Using PBEsol in VASP, we calculate the mean nearest-neighbour distance of 11 crystals of two elements one by one until one reaches 2.361 Å within 0.030 Å.

We start from the mean atomic mass, which the table gives for each candidate.

\begin{tabular}{lr}
\hline
candidate & mean atomic mass (u) \\
\hline
Ag4Pt (R-3m) & 125.3 \\
Cd7Ag (Fm-3m) & 111.8 \\
TaPd (CsCl type) & 143.7 \\
Si5Ge (C2/m) & 35.5 \\
LuF3 (ReO3 type) & 58.0 \\
TaSi (Cmmm) & 104.5 \\
Ag2S (P6\_3/mmc) & 82.6 \\
CaGa6 (Pm-3m) & 65.5 \\
HgPt (P4/mmm) & 197.8 \\
NiCu5 (P-6m2) & 62.7 \\
GaN (NiAs type) & 41.9 \\
\hline
\end{tabular}

The choice follows a trend in earlier results for crystals of two elements: a higher mean atomic mass usually comes with a larger mean nearest-neighbour distance.

The first candidate is Ag2S, and its mean nearest-neighbour distance comes out as 2.695 Å.

The result exceeds the target. We therefore pick Si5Ge, whose mean atomic mass is lower at 35.5 u, and obtain 2.356 Å.

It is the crystal the search is after, so no further candidate is checked.